**Selection among crystals that contain arsenic by maximum zone-centre phonon frequency without LO shift**

Among 11 crystals that contain arsenic, one with a maximum zone-centre phonon frequency without LO shift of 197 cm⁻¹, within 20 cm⁻¹, is sought. Calculations use PET-OMat-S in UPET 0.3.1, one candidate per run. The table below gives the mean atomic mass of every candidate, which is known beforehand.

```
candidate           mean atomic mass (u)
Mn3Ru3AsP2 (P-6)                   67.21
Ga3In4AsN6 (R3m)                   59.10
AlGa2SbAs2 (I-4m2)                 73.01
In2AsP (R-3m)                      83.88
Al4InAs4N (R3m)                    53.64
In5Sb2AsP2 (Cm)                    95.45
SrPdPtAs2 (P4/nmm)                107.79
TaNb3Sb2As2 (Pmm2)                106.63
MgCdAsCl (P3m1)                    61.77
Al4As3P (Pmm2)                     45.46
Al2In4Sb3As3 (Cm)                  91.94
```

For crystals that contain arsenic, earlier results show that those with a higher mean atomic mass mostly have a lower maximum zone-centre phonon frequency without LO shift. The next candidate is chosen on this basis.

1. Ga3In4AsN6 is calculated first. Its maximum zone-centre phonon frequency without LO shift is 649 cm⁻¹.
2. Since the value exceeds the target, SrPdPtAs2 is chosen next for its higher mean atomic mass of 107.79 u. Result: 201 cm⁻¹.

This is the crystal sought, and the search ends.